We wanted to find the pressure at which CoSi (P2_13) had a bulk modulus of 242.74 GPa, give or take 1.00 GPa. For that we ran PET-OMAD-S in UPET. Only the settings 0, 1.5, 3 and 4.5 GPa are admissible for the calculations.

To begin with we ran at 0 GPa, and the result was 226.04 GPa. That first run, at the outermost setting, gave a value that was too low. Nothing lay past it, so we went the other way to 3 GPa, and the result was 239.63 GPa.

That step went the right way but not far enough, so we went further, to 4.5 GPa. It gave 246.30 GPa. So the search ended without a setting that hit 242.74 GPa. The results for 3 GPa and 4.5 GPa sat on either side of it, and no setting lay between those two. Neither was within the tolerance. The nearer was 3 GPa, giving 239.63 GPa. By linear interpolation the target would have been reached at about 3.7 GPa.